# Finding the strain along [001] under uniaxial stress at which Al4CuAu (I422) reaches a given mean nearest-neighbour distance

At which strain along [001] under uniaxial stress does the mean nearest-neighbour distance of Al4CuAu (I422) come to 2.6223 Å, within 0.0010 Å? This is found out here by a series of calculations with PBEsol, carried out in GPAW 26.7.0. The choice of settings is limited, since a run can be set up only at -1, 0, +1 and +2 %.

At 0 %, the first run gives 2.6145 Å. The result obtained so far is too low. This can be corrected by using the fact that stretching a crystal usually moves its atoms apart. On that basis +1 % is chosen, giving 2.6229 Å. The target is therefore met within the tolerance, and the search ends here after two runs.